The question is at which pressure the basal-plane Drude plasma energy of TiAl3 (I4/mmm) reaches 4.406 eV, within 0.005 eV. I answer it with PBEsol calculations in VASP. The available runs cover 0, 1.5, 3, 4.5 and 6 GPa, with nothing in between.

The first result, at 6 GPa, is 4.459 eV.

The first run was made at an extreme of the available settings, and the value obtained was too high. Only the settings on one side therefore remain, and 3 GPa is taken next. It gives 4.417 eV.

Since the last step goes the right way without getting there, I try 1.5 GPa, further on, and get 4.392 eV.

Although 4.406 eV falls between the results for the neighbouring settings 1.5 GPa and 3 GPa, neither of them comes within the tolerance, so the search ends without a match. Of the two, 3 GPa comes closest with 4.417 eV, and interpolating linearly between them puts the target near 2.3 GPa.